Tuning the mean nearest-neighbour distance of Ti3AlC2 (P6_3/mmc) by biaxial strain in the (0001) plane

This search looks for the biaxial strain in the (0001) plane at which Ti3AlC2 (P6_3/mmc) has a mean nearest-neighbour distance of 2.226 Å, within 0.001 Å. Each run uses PBEsol in VASP. Runs are available only at -1, -0.5, 0, +0.5 and +1 %.

Run one is at 0 % and gives 2.216 Å.

So far the result is too low. Because stretching a crystal usually moves its atoms apart, the search moved to +1 %. That run gave 2.226 Å. This value lies close enough to the target of 2.226 Å. The search is complete.